For MnFe6Co (Pmm2), the task is to find the pressure at which the lattice parameter a equals 3.8325 Å to within 0.0030 Å. The runs below are PBE calculations done in VASP 6.6.1. Keep in mind that the settings are fixed in advance. Only 0, 4, 8, 12 and 16 GPa can be used.

As a starting point, we take 0 GPa. The result is 3.8929 Å. At this point the value is too high. It is known that pressure usually shortens the lattice parameters, so the search moves to 4 GPa. The result there is 3.8766 Å.

If we draw a straight line through the last two results, it meets the target at roughly 14.8 GPa. We use the closest setting, 16 GPa, and obtain 3.8321 Å. Since this is close enough to 3.8325 Å, the search is complete.

The runs discussed above are gathered in the following table, listed in the order they were carried out.

| pressure (GPa) | a (Å) |
|---|---|
| 0 | 3.8929 |
| 4 | 3.8766 |
| 16 | 3.8321 |